A crystal with the target effective hole mass among crystals of four elements

Among 11 crystals of four elements, I searched for one with an effective hole mass of 0.56 mₑ, to within 0.07 mₑ, calculating candidates one by one with r2SCAN+D3(BJ) in VASP. The crystal structures were relaxed beforehand with PBE, not with the method used here.

I list the minimum direct gap of each candidate here, as known from earlier calculations.

| candidate | minimum direct gap (eV) |
|---|---|
| K2CuBiI6 (Fm-3m) | 1.371 |
| Al4SbAsP2 (R3m) | 1.034 |
| MgCdSn2O6 (R3) | 2.280 |
| Mg2Cd3HgTe6 (Cm) | 1.216 |
| Ga3SbAsP (Cm) | 0.506 |
| SiGeSn2O8 (P2/m) | 1.849 |
| K2CuBiBr6 (Fm-3m) | 1.712 |
| CuAg3Br2Cl2 (R-3m) | 0.430 |
| Zn5PbSe3S3 (P3m1) | 1.624 |
| Ag3Bi2SbS6 (P-3m1) | 1.013 |
| Al3InSb2P2 (Pm) | 0.383 |

Among crystals of four elements, a larger minimum direct gap has mostly gone with a larger effective hole mass in earlier results, so I let that guide which candidate to try.

I start with Mg2Cd3HgTe6, which gives 0.28 mₑ. The value falls short, so the next candidate is K2CuBiI6, with the larger minimum direct gap of 1.371 eV. I get 0.34 mₑ. Going by a straight line through the last two results, the target lies near a minimum direct gap of 1.939 eV. The closest remaining candidate is SiGeSn2O8, at 1.849 eV, which gives 1.46 mₑ. The last two results define a straight line that reaches the target at a minimum direct gap of about 1.465 eV. Of the candidates not yet calculated, Zn5PbSe3S3 (1.624 eV) is closest, and its result is 0.51 mₑ. The result for Zn5PbSe3S3 is 0.51 mₑ, which meets the target. In total I made four runs.